This search seeks the share of Ga replaced by In for which GaAlP2 (R3m) has a volume per atom of 22.60 Å³, with a tolerance of 0.10 Å³. Each run is a PBE calculation performed in VASP. Within this study, a crystal can be evaluated at 0, 33.3, 66.7 and 100 % only.

The first run, at 0 %, gives 20.86 Å³. The first run lay at the limit of the available settings, and its value is too low. Of the settings left, 33.3 % is taken next. The result is 21.68 Å³. A linear estimate from the two latest runs gives approximately 71 %. The nearest available setting is 66.7 %, where the result is 22.56 Å³. This value satisfies the tolerance, and the search therefore ends.